The task is to find, among 17 crystals that contain boron, a crystal with a phonon-limited hole mobility at 300 K of 153.0 cm²/(V s). The tolerance is 30.0 cm²/(V s). The calculations use PBEsol in Quantum ESPRESSO, one candidate at a time. Mobilities combine HSE06 bands (VASP) with GGA electron–phonon couplings (Quantum ESPRESSO). The effective hole mass of every candidate is known from earlier calculations. It is shown below.

| candidate | structure | hole mass (mₑ) |
|---|---|---|
| GaBP2 | R3m | 0.26 |
| AlBPN | P3m1 | 0.39 |
| AlB2PN2 | P3m1 | 0.37 |
| AlB3N4 | P-43m | 0.66 |
| AlBN2 | R3m | 0.85 |
| BPS4 | I-4 | 0.54 |
| GaB2PN2 | I-4m2 | 0.33 |
| AlBP2 | R3m | 0.34 |
| LiBC | P6_3/mmc | 0.60 |
| AlBAs2 | P-4m2 | 0.22 |
| BN | zinc blende | 0.52 |
| InBN2 | P-4m2 | 0.30 |
| AlGa2BN4 | P-42m | 0.61 |
| Al2InBN4 | P-42m | 0.52 |
| InBSbP | R3m | 0.15 |
| BN | wurtzite | 0.69 |
| B2SbAs | R3m | 0.22 |

We use a rule from earlier results for crystals that contain boron. In these crystals, the phonon-limited hole mobility at 300 K mostly falls as the effective hole mass rises. So a larger effective hole mass points to a lower phonon-limited hole mobility at 300 K.

The first candidate is LiBC. Its phonon-limited hole mobility at 300 K comes out at 107.3 cm²/(V s).

This is below the target. A smaller effective hole mass should help. BPS4 has an effective hole mass of 0.54 mₑ, and its result is 180.8 cm²/(V s).

The value meets the target of 153.0 cm²/(V s). The search ends with this crystal.